Below, the pressure is varied for CdPbTeSe (Amm2) until its lattice parameter b lies within 0.01 Å of 6.00 Å. The calculations were done in VASP 6.6.1 with PBEsol. Keep in mind that runs exist for 0, 2, 4 and 8 GPa only.

At 2 GPa, the first run gives 6.07 Å. We know that pressure usually shortens the lattice parameters. With the value too high, the next run uses 4 GPa and gives 6.00 Å. This meets the target within the tolerance. In total the search took two runs.